Calculations with the unnamed code at the PBEsol level were used to find the share of S replaced by O for which the band gap of Zn2AlAgS4 (I-42m) lies within 0.04 eV of 0.33 eV. I could run the calculations only at the following settings: 0, 25, 75 and 100 %.

At 100 %, the first calculation yielded 0.21 eV. Since the first result, taken at the outermost setting, was too low, only one direction was left to explore. The next run used 75 % and returned 0.42 eV. This search found no suitable setting. For the neighbouring settings 75 % and 100 %, the results lie on either side of 0.33 eV, each outside the tolerance. I take 75 %, at 0.42 eV, as the closest, and linear interpolation suggests about 86 %.